Search among crystals of three elements for a wanted volume per atom

Which of 9 crystals of three elements has a volume per atom of 29.847 Å³, within 0.700 Å³? To answer this, the volume per atom was calculated for one candidate at a time with PET-OMAD-S in UPET 0.3.1. Already available for all candidates is the mean atomic mass, as listed here.

| candidate | structure | mean atomic mass (u) |
|---|---|---|
| BaLu2Zr | P-6m2 | 144.62 |
| CdCuS2 | C2/m | 60.02 |
| Sr4P2O | I4/mmm | 61.20 |
| Nb3B2C | Amm2 | 52.06 |
| InAlSb2 | P-4m2 | 96.33 |
| Sc3GaN4 | P6_3mc | 32.58 |
| ScCuSn | half-Heusler | 75.74 |
| Sc3InN4 | R-3m | 38.21 |
| TiNbMo2 | P2/m | 83.17 |

In earlier results for crystals of three elements, a higher mean atomic mass usually came with a larger volume per atom. Candidates were selected with this in mind.

First in line is Sr4P2O, yielding 25.604 Å³. Since the value is below the target, the next choice is TiNbMo2, whose mean atomic mass is higher at 83.17 u. The result is 15.834 Å³. With TiNbMo2, the result departs from the target instead of approaching it, so the mean atomic mass cannot be the only factor. Since the value falls short, a candidate with a higher mean atomic mass comes next. That is BaLu2Zr (144.62 u), which gives 29.369 Å³. Because this result lies within the tolerance, this crystal is the one sought, identified after three runs.